Finding the strain along [0001] under uniaxial stress that gives SiGeSn (P3m1) a target volume per atom

Here the goal is a volume per atom of 25.56 Å³ for SiGeSn (P3m1), to within 0.03 Å³, by adjusting the strain along [0001] under uniaxial stress. I did the calculations with PET-MAD-S 1.6 in UPET. Runs are only possible at -2.4, -1.2, 0, +1.2 and +2.4 %, so I'll stick to those.

My first run was at 0 %, which gives 25.84 Å³. So far the value is too high. We know that stretching a crystal usually gives it more volume, so the next setting I tried was −2.4 %. It gave 25.54 Å³. That meets the target within the tolerance, after two runs.